# Looking through crystals of space group Im-3m for a suitable formation energy

The question here is which of 17 crystals of space group Im-3m has a formation energy of -0.884 eV/atom, within 0.100 eV/atom. The formation energy is calculated one candidate at a time with PBE+U in VASP 6.6.1. The volume per atom of each candidate is already known from earlier calculations and is listed in the table below.

```
candidate    volume per atom (Å³)
Gd4Rh7Sb6                   20.29
V3SbF12                     16.81
Eu3Al2Co6                   17.05
Eu4In12Pd                   26.89
Gd4Co7Ge6                   16.23
Gd4Ga12Co                   19.02
Mn3NF12                     13.96
Gd4Ru7Ge6                   17.60
Gd4Ga12Pt                   19.34
K4MgNi3F12                  13.38
Na4ZnFe3F12                 13.84
Eu3Al2Ni6                   17.22
Mn3AsF12                    16.15
Na4Mn3ZnF12                 14.45
Ni3SbF12                    15.15
Eu6Ga4Pt13                  20.14
Eu3Al2Ru6                   18.50
```

Among crystals of space group Im-3m, a larger volume per atom has mostly been found together with a higher formation energy in earlier results, so this helped decide which candidate to try next.

For the first candidate, V3SbF12, the calculated formation energy is -3.024 eV/atom. This is too low, so the next candidate has a larger volume per atom: Gd4Rh7Sb6, with 20.29 Å³. It gives -0.844 eV/atom. This is within the tolerance of the target, so this crystal is the one that was looked for.